Among 10 crystals of space group I-42m that contain tellurium, one with an elastic constant C12 of 44 GPa ± 1 GPa is sought. Each candidate is calculated in turn, using r2SCAN in VASP. For each candidate, the volume per atom is already available from earlier calculations. Values are listed below.

| candidate | volume per atom (Å³) |
|---|---|
| Mg2AlCuTe4 | 30.48 |
| In4GeBi2Te | 35.62 |
| Ga2HgTe4 | 32.40 |
| AlCd2AgTe4 | 32.93 |
| In4GeP2Te | 29.00 |
| In4GeSb2Te | 34.00 |
| Cu2HgSiTe4 | 28.02 |
| AlAgHg2Te4 | 33.04 |
| NbCu3Te4 | 27.00 |
| Au2HgSiTe4 | 30.94 |

For crystals of space group I-42m that contain tellurium, earlier results indicate that elastic constants C12 mostly fall as volumes per atom rise. Candidates are chosen accordingly.

Starting with AlAgHg2Te4, the calculation gives 36 GPa. That is too low. Next comes a crystal with a smaller volume per atom: In4GeP2Te, at 29.00 Å³. It gives 43 GPa. This is the crystal that was sought. The search ends.